Which of these 9 crystals of space group Pmmm that contain oxygen has a volume per atom of 10.06 Å³, within 0.30 Å³? We find out by calculating volume per atom for one candidate after another with PBEsol in VASP.

For guidance, this is the known mean atomic mass of each candidate:

```
candidate   mean atomic mass (u)
SrCaHfMnO6                 45.71
Ba5CdO6                    74.59
SrCaZrPtO6                 51.00
TiGeO4                     30.75
Ti2GeSnO8                  34.59
HfNb3O8                    48.77
SrCaZrCrO6                 36.69
CsRbO2                     62.59
WSn3O8                     55.66
```

So to pick the next candidate, we lean on what earlier results show for crystals of space group Pmmm that contain oxygen: those with a higher mean atomic mass mostly have a larger volume per atom.

First up is CsRbO2: 23.51 Å³. Since the result is above the target, we pick TiGeO4 with its lower mean atomic mass of 30.75 u. That gives 9.93 Å³. That matches the target of 10.06 Å³ within the tolerance, so this crystal is the one we wanted.